# Al6CuPt2 (P-3m1): search over pressure for a target lattice parameter c

The question was at which pressure the lattice parameter c of Al6CuPt2 (P-3m1) came to 10.168 Å, within 0.007 Å. This was answered by r2SCAN calculations in VASP. Only the settings 0, 2, 4 and 6 GPa were available for runs.

A first calculation at 0 GPa gave 10.266 Å. Since the value was too high and pressure usually shortens the lattice parameters, the setting was moved to 2 GPa. That run gave 10.217 Å. The last two results, joined by a straight line, put the target near 4.0 GPa. The next run was at 4 GPa, the closest available, and gave 10.171 Å. The search ended here, since the result was inside the tolerance. Total: three runs.